# The pressure that gives Se2C (Pa-3) a chosen minimum direct gap

At which pressure does the minimum direct gap of Se2C (Pa-3) reach 2.37 eV? A deviation of 0.02 eV is allowed. The runs use r2SCAN+rVV10 in VASP. The settings at which a calculation may be performed are restricted to 0, 0.5, 1, 1.5 and 2 GPa.

Start at 1 GPa. The result is 2.50 eV.

The value is above the target. The direction is not yet known. A second run at 2 GPa gives 2.37 eV.

This result is within the tolerance. In total the search used two runs.